# Solving for the share of W replaced by Ta at which TiW7 (Cmmm) reaches a target distance to the site's neighbours

At which share of W replaced by Ta does the distance to the site's neighbours of TiW7 (Cmmm) come to 2.7268 Å, within 0.0020 Å? We answer this with PBEsol calculations in the unnamed code. The available settings are 0, 3.57, 7.14 and 14.29 %. No others can be used.

The search begins at 3.57 %. This gives 2.7418 Å. The value is too high. With one run, the direction is unclear. We add a run at 0 %, with result 2.7281 Å. This is within the tolerance. The search ends.